The task was to determine the strain along [0001] under uniaxial stress that brings the Fermi velocity of CdSnSb2 (P3m1) to 3.344 ×10⁵ m/s within 0.007 ×10⁵ m/s. I used r2SCAN in VASP for this. The calculations can only be carried out at 0, +1, +2 and +3 %, so the answer is limited to these settings.

The calculation at 0 %, the first of the series, gave 3.260 ×10⁵ m/s. +2 % was tried next, because the first run, made at the end of the range of settings, gave a value that was too low and left candidates on one side only. It gave 3.346 ×10⁵ m/s. As this is within the tolerance, no further runs were needed. The search took two runs in total. Interpolating between the runs, exactly 3.344 ×10⁵ m/s would be reached at about +1.95 %.